Dependence of the lattice parameter b of GeSe (single layer) on share of Se replaced by S

This section determines the share of Se replaced by S for which the lattice parameter b of GeSe (single layer) is 4.256 Å within 0.004 Å. All runs use PBE in GPAW. Runs are available at 0, 25, 50, 75 and 100 % and at no intermediate or further settings.

The run at 50 % is the first and gives 4.296 Å. Because the value is too high and one point does not give the direction, the next run is at 100 %. The result is 4.370 Å.

A straight line through the last two runs reaches the target at about 23 %. The nearest available setting is 25 %, which gives 4.267 Å. Since the value moved toward the target but did not reach it, the next run is at 0 %, further in the same direction. It gives 4.257 Å. This is within the tolerance, so the search ends after four runs.